### Selection by minimum direct gap from crystals that contain selenium

Candidates are taken from 12 crystals that contain selenium and calculated one by one with GPAW 26.7.0 at the PBE level, until one has a minimum direct gap within 0.09 eV of 0.71 eV. Structure relaxation was carried out with PBEsol prior to the calculations reported here. The candidates and their known mean atomic mass:

\begin{tabular}{lr}
\hline
candidate & mean atomic mass (u) \\
\hline
Zn4Se3S (Cm) & 66 \\
Mg3Te2Se (P3m1) & 68 \\
Zn2CdSe3 (P6\_3mc) & 80 \\
Pb2SeSO6 (Pm) & 62 \\
Cd2TeSe (P-4m2) & 108 \\
Zn2SeS (P-4m2) & 60 \\
Zr3HfSe8 (I-42m) & 90 \\
SiSe2 (I-42d) & 62 \\
Tl2SnSe3 (P-1) & 127 \\
ZnSnSeS (R3m) & 74 \\
ZrHf3Se8 (P-42m) & 105 \\
GaCuSe2 (I-42d) & 73 \\
\hline
\end{tabular}

Among crystals that contain selenium, a higher mean atomic mass has mostly gone with a smaller minimum direct gap in earlier results, and the search uses this. The first candidate is ZrHf3Se8. Its minimum direct gap is 0.36 eV. Below target. A candidate with a lower mean atomic mass is taken: Zr3HfSe8, mean atomic mass = 90 u, giving 0.65 eV. The result matches 0.71 eV, so this crystal is the one sought. The search ends after two runs.